### Finding the shear strain between [11-20] and [1-100] that gives ZrHf2S6 (P-3m1) a target minimum direct gap

Goal: a minimum direct gap of 1.405 eV for ZrHf2S6 (P-3m1), within 0.009 eV, by varying the shear strain between [11-20] and [1-100]. All runs use PBE+D3(BJ) in VASP. Calculations can be run at 0, +1.5, +3 and +4.5 % and at no other settings.

At 0 %, the first calculation gives 1.460 eV. The first run used an end of the available range and gave a value above the target. Only settings on one side remain, so +3 % is run next. It gives 1.338 eV. A straight line through the last two runs reaches the target at about +1.4 %. The nearest available setting, +1.5 %, gives 1.400 eV. That is close enough to 1.405 eV, and no further runs are made.

For reference, the runs described above are listed below in the order they were carried out.

\begin{tabular}{lr}
\hline
strain (\%) & minimum direct gap (eV) \\
\hline
0 & 1.460 \\
3 & 1.338 \\
1.5 & 1.400 \\
\hline
\end{tabular}